For SrHfO3 (Pnma), the band gap depends on the biaxial strain in the (001) plane. The aim is to find the setting that gives 3.921 eV within a tolerance of 0.020 eV, and PBEsol calculations in VASP 6.6.1 are used for this. The settings at which a calculation may be performed are restricted to 0, +1.2, +2.4 and +3.6 %.

A first run is made at 0 %, and a value of 4.189 eV is obtained.

A result that is too high was obtained at the extreme setting used first. Hence only the settings on the remaining side need be considered. With +1.2 %, the value 4.070 eV is found.

A straight-line estimate from the last two runs gives approximately +2.7 %. The nearest possible setting, +2.4 %, is taken, and a value of 3.912 eV results.

This is within the tolerance, and the search is ended.